For GaCuO2 (R-3m), the aim was to find the share of Ga replaced by Al at which the lattice parameter a came to 2.8621 Å, to within 0.0070 Å. This was done by calculations with LDA, using CP2K. Only the settings 0, 33.3, 66.7 and 100 % were open to calculation.

The first run, at 0 %, gave 2.9512 Å.

The first run used the extreme setting at one end of the available range, and its value was already too high. Only settings on one side of it could therefore bring the value down, and the next run used 66.7 %, which gave 2.8606 Å. This lay within the tolerance of the target, and the search ended there after two runs.